Searching crystals that contain aluminium for a target minimum direct gap

Target: minimum direct gap of 1.725 eV ± 0.200 eV among 11 crystals that contain aluminium. Candidates are calculated one by one with PBE in Quantum ESPRESSO 7.5.

From earlier calculations, the mean nearest-neighbour distance of each candidate is known:

```
candidate    structure  mean nearest-neighbour distance (Å)
Al2SiO5           C2/c                                 1.80
AlInO3             R3c                                 1.95
LiAlW2O8            P2                                 1.87
AlIn2As2P        I-4m2                                 2.54
ScAlN2        I4_1/amd                                 2.05
ScAlO3             R3m                                 1.93
YAlSi2O7            C2                                 1.71
AlP        zinc blende                                 2.38
YAlO3             R-3c                                 1.98
Al2GaPN2          P2_1                                 2.00
LiZr2AlO6         Pmm2                                 1.98
```

Among crystals that contain aluminium, a larger mean nearest-neighbour distance has mostly gone with a smaller minimum direct gap in earlier results. The search uses this to pick candidates.

The search starts at LiAlW2O8, which gives a minimum direct gap of 3.172 eV.

Above target. Next is Al2GaPN2, with a larger mean nearest-neighbour distance of 2.00 Å: 2.576 eV.

To bring the value down, ScAlN2 is chosen for its larger mean nearest-neighbour distance (2.05 Å). Result: 1.088 eV.

Outcome of the search: no match. By the guiding rule and the data, the wanted mean nearest-neighbour distance lies between 2.00 Å and 2.05 Å, and no untried candidate has a value between these two. Runs made: three runs. Closest value: 1.088 eV, for ScAlN2.